### How the volume per atom of Fe2Co3Pt2 (I4/mmm) depends on biaxial strain in the (100) plane: status of the search

This part concerns Fe2Co3Pt2 (I4/mmm). Using MACE-MPA-0 calculations in MACE 0.3.16, I search for the biaxial strain in the (100) plane at which its volume per atom is 12.562 Å³, give or take 0.040 Å³. Runs are possible only at -1.5, 0, +1.5 and +3 %, so the answer has to come from these settings.

I started at 0 %, which gives 12.833 Å³. The value so far was too high. Since stretching a crystal usually gives it more volume, I moved to −1.5 %, on the side this points to, and obtained 12.581 Å³. That is close enough to the target of 12.562 Å³, and the search ends here.